The question is which biaxial strain in the (110) plane gives GaMo4Se8 (F-43m) a mean nearest-neighbour distance of 2.4687 Å, with a tolerance of 0.0010 Å. Runs with MACE-MPA-0 in MACE 0.3.16 settle it. The setting must come from the list -2.4, -1.2, 0, +1.2 and +2.4 %, as these are the only values at which a run is possible.

A first calculation at +2.4 % returns 2.4786 Å. So far the value is too high. Given that stretching a crystal usually moves its atoms apart, the search turns to 0 %, where the calculation yields 2.4685 Å.

This meets the target 2.4687 Å within the tolerance and ends the search after two runs. Interpolation places the setting for exactly 2.4687 Å at about +0.05 %.